The volume per atom of SrAuAs (P6_3/mmc) should come to 25.3 Å³ (tolerance 0.1 Å³). The biaxial strain in the (10-10) plane is varied, and each setting is calculated with r2SCAN in the unnamed plane-wave code. Runs can be done only at -3, -1.5, 0, +1.5 and +3 %.

Run 1, at 0 %, yields 24.8 Å³. So far the value is too low. Known from physics: stretching a crystal usually gives it more volume. Next run uses +3 % and gives 25.8 Å³. A straight line through the last two runs reaches the target at about +1.5 %. The nearest available setting is +1.5 %, which gives 25.3 Å³. Close enough to 25.3 Å³. Stopped after three runs.